## Finding the share of Se replaced by S that gives InSe (R3m) a target band gap

The band gap of InSe (R3m) depends on the share of Se replaced by S, and PBE+D3(BJ) runs in VASP 6.6.1 are used to find where it reaches 0.31 eV, within 0.02 eV. Calculations can be performed at 0, 25, 50, 75 and 100 % only.

At 100 %, the first run yields 0.73 eV.

With the first run at an end of the range and its value too high, only one direction is left to explore. The workflow continues with 75 %: 0.57 eV.

A straight line through the last two runs reaches the target at about 34 %. The nearest available setting is 25 %, which gives 0.32 eV.

This is within the tolerance of the target, and the search ends after three runs.